At which biaxial strain in the (0001) plane does the strain normal to the plane of WSe2 (P6_3/mmc) come to 0.56 %, within 0.10 %? Calculations with PET-OMAD-S+D3(BJ) in UPET are used to answer this. Results can be obtained for -2.4, -1.2, +1.2 and +2.4 %, and for no setting in between or beyond.

Starting at +2.4 %, the result is -1.13 %.

The last result is too low. Given that a crystal that is stretched in a plane usually gets thinner across it, the search moves to -1.2 %. This setting yields 0.58 %.

With this result the target of 0.56 % is met within the tolerance, after two runs in total.

From interpolation between the calculated points, 0.56 % corresponds to roughly -1.16 %.